**Which biaxial strain in the (001) plane gives ZrO2 (P4_2/nmc) the wanted density**

The density of ZrO2 (P4_2/nmc) should come to 5.90 g/cm³, within 0.01 g/cm³. The question is which biaxial strain in the (001) plane achieves this, and SevenNet-l3i5 calculations in SevenNet settle it. Runs were possible at a fixed set of values, namely -1.5, -1, -0.5 and 0 %.

At -1.5 %, the first calculation yields 5.95 g/cm³.
So far the value is too high. Physics tells us that stretching a crystal usually lowers its density. That points the search toward -1 %. The run there gives 5.90 g/cm³.
This result is close enough to the target of 5.90 g/cm³. The search is over after two runs.